Goal: among 15 crystals with the zinc-blende structure, one with a density of 5.9 g/cm³, within 0.3 g/cm³. Candidates run one by one with r2SCAN in the unnamed plane-wave code.

Mean atomic mass is known for all candidates and listed here:

```json
[
  {"candidate": "KBr", "mean atomic mass (u)": 59.50},
  {"candidate": "GaAs", "mean atomic mass (u)": 72.32},
  {"candidate": "YP", "mean atomic mass (u)": 59.94},
  {"candidate": "CdS", "mean atomic mass (u)": 72.23},
  {"candidate": "TiP", "mean atomic mass (u)": 39.42},
  {"candidate": "MoSe", "mean atomic mass (u)": 87.46},
  {"candidate": "NaCl", "mean atomic mass (u)": 29.22},
  {"candidate": "IrO", "mean atomic mass (u)": 104.11},
  {"candidate": "KCl", "mean atomic mass (u)": 37.27},
  {"candidate": "VSb", "mean atomic mass (u)": 86.35},
  {"candidate": "SbAs", "mean atomic mass (u)": 98.34},
  {"candidate": "SbP", "mean atomic mass (u)": 76.37},
  {"candidate": "VAu", "mean atomic mass (u)": 123.96},
  {"candidate": "CdTe", "mean atomic mass (u)": 120.00},
  {"candidate": "CuI", "mean atomic mass (u)": 95.22}
]
```

The choice is guided by earlier results for crystals with the zinc-blende structure: where the mean atomic mass is higher, the density is mostly higher. Start with GaAs. Its density is 5.3 g/cm³. The value lies below the target, and a candidate with a higher mean atomic mass is taken: SbP (76.37 u), which gives 4.1 g/cm³. Against the rule of thumb, SbP lies further from the target. Mean atomic mass is not the whole story. Continuing. To bring the result up, CuI was tried, having a higher mean atomic mass of 95.22 u. It gives 5.8 g/cm³. This crystal lies within tolerance of the target, and the search is complete.